Locating a given work function among films that contain gallium

Calculations with PBE in CP2K 2026.2 are used to find, among 10 films that contain gallium, one whose work function equals 4.27 eV within 0.05 eV. One candidate is calculated at a time.

The table below lists, for each candidate, the mean nearest-neighbour distance obtained in earlier calculations.

| candidate | crystal structure | film | mean nearest-neighbour distance (Å) |
|---|---|---|---|
| LaGaCu(11-20) | – | 8 Å, Cu at the surface | 2.681 |
| Ga2Au(111) | – | 7 Å, Ga at the surface | 2.674 |
| LaGaGe(11-20) | – | 8 Å, Ge at the surface | 2.762 |
| GaB2P3(10-10) | – | 8 Å, Ga at the surface | 2.035 |
| Ga2In3P5(110) | – | 10 Å, Ga at the surface | 2.604 |
| GaCu6Sn(0001) | – | 8 Å, Ga at the surface | 2.668 |
| GaAlAs2(110) | P4/mmm | 5.4 Å | 2.567 |
| Li2Y3Ga4(11-20) | – | 13 Å, Li at the surface | 2.697 |
| GaInAu(111) | – | 7 Å, In at the surface | 2.721 |
| Ti2Al3Ga(001) | – | 12 Å, Ga at the surface | 2.718 |

Among films that contain gallium, a larger mean nearest-neighbour distance has mostly gone with a smaller work function in earlier results, and the search uses this as a guide.

1. The search starts with LaGaCu(11-20), which gives 3.28 eV.
2. Since the result is below target, Ga2In3P5(110) is chosen for its smaller mean nearest-neighbour distance of 2.604 Å. It gives 5.12 eV.
3. A straight line through the last two results puts the target at a mean nearest-neighbour distance of about 2.640 Å. Of the remaining candidates, GaCu6Sn(0001) comes nearest (2.668 Å) and gives 4.69 eV.
4. The value is above the target. Next comes a crystal with a larger mean nearest-neighbour distance: Ga2Au(111), at 2.674 Å. Its result is 4.12 eV.

The search ended without a match. Taken together, the results so far and the search rule place the wanted crystal at a mean nearest-neighbour distance between 2.668 Å and 2.674 Å, but none of the untried candidates falls in that range. The closest result was that of Ga2Au(111), at 4.12 eV.